**Finding the right share of Cd replaced by Hg for a chosen band gap in Mg2Cd3Te5 (I-4m2)**

We want the share of Cd replaced by Hg at which Mg2Cd3Te5 (I-4m2) has a band gap of 1.174 eV, to within 0.040 eV, and we find it with vdW-DF-cx calculations in SIESTA 5.4.2. The structures themselves were not relaxed in these calculations. That step had been done earlier with HSE06. Runs are possible at 0, 16.7, 66.7, 83.3 and 100 %, and at no other settings.

The first run, at 83.3 %, gives 0.702 eV. The value is below the target, and it is not yet clear which way the setting should change. At 16.7 % the result is 1.202 eV. That is close enough, and the search ends.